Among 12 crystals of four elements, we seek one whose bulk modulus is 138.37 GPa within 5.00 GPa, calculating candidates one by one with PET-OMat-S in UPET 0.3.1.

Previous calculations provide the volume per atom for all of the candidates. These values are given below.

```
candidate    structure  volume per atom (Å³)
Al2Ga3SbAs4        R3m                 24.90
Li4SiGeSe6          Cm                 24.05
ZnBeTeSe          P3m1                 23.18
InAgAu2Sn4        P2/m                 25.85
TiVCo4Sn2       P4/nmm                 13.85
Al4NiRhRu2        Pmm2                 13.19
HgPdPtTe3         C2/m                 25.53
CaLiZr2Pt12     I4/mmm                 16.25
Fe6SiGe2Sn3       P3m1                 15.97
ZnCd6HgSe8          P1                 29.16
LiLaPbP2          Pmmm                 22.24
Al5In2Sb5P2         Cm                 28.65
```

Which candidate to try is decided with reference to crystals of four elements, for which earlier work shows that a larger volume per atom is mostly accompanied by a lower bulk modulus.

For Al4NiRhRu2, the first crystal calculated, the bulk modulus is 184.06 GPa.

The next candidate, CaLiZr2Pt12, has a larger volume per atom, namely 16.25 Å³, since the last result was too high. Its value is 176.18 GPa.

This is too high, so a crystal with a larger volume per atom is taken next: LiLaPbP2, whose volume per atom is 22.24 Å³. It gives 56.92 GPa.

The search therefore closes here. For the wanted crystal, the evidence gathered thus far and the guiding rule indicate a volume per atom somewhere between 16.25 Å³ and 22.24 Å³, and no remaining candidate has one in that interval. The nearest value obtained was 176.18 GPa, for CaLiZr2Pt12.